A target formation energy among crystals of space group P2_1/m that contain tellurium

The aim is to find, among 10 crystals of space group P2_1/m that contain tellurium, one with a formation energy of -0.31 eV/atom, to within 0.05 eV/atom. The formation energy is calculated with PBEsol in VASP 6.6.1, one candidate at a time.

The volume per atom of each candidate, from earlier calculations, is listed below.

| candidate | volume per atom (Å³) |
|---|---|
| PbTeO3 | 17.044 |
| PtTeSe | 22.099 |
| MoTeO6 | 13.675 |
| VNiTe4 | 23.782 |
| PdSnTe2 | 27.015 |
| SrTeO3 | 16.166 |
| CdPb3Te2Se2 | 29.249 |
| PdPtTe2 | 22.236 |
| Sb2TeSeS | 27.891 |
| In6Te7 | 30.154 |

The choice is guided by earlier results for crystals of space group P2_1/m that contain tellurium: where the volume per atom is larger, the formation energy is mostly higher too.

The search starts with MoTeO6, which gives -1.39 eV/atom. Below target. Next is VNiTe4, whose volume per atom is larger, at 23.782 Å³. It returns -0.27 eV/atom. The search ends with this crystal, which meets the target after two runs.